This study addressed the strain along [0001] under uniaxial stress required for a volume per atom of 19.811 Å³ in ZnW6SiSe6 (P-6), within 0.008 Å³. The volume per atom was calculated with PBE using CP2K 2026.2. Only the settings 0, +0.75, +1.5 and +2.25 % were available for the calculations.

The starting point was 0 %, with a result of 19.757 Å³.
Because stretching a crystal usually gives it more volume and the last result was too low, the search proceeded to +0.75 %. This run gave 19.808 Å³.
This met the target of 19.811 Å³ within the tolerance, completing the search after two runs.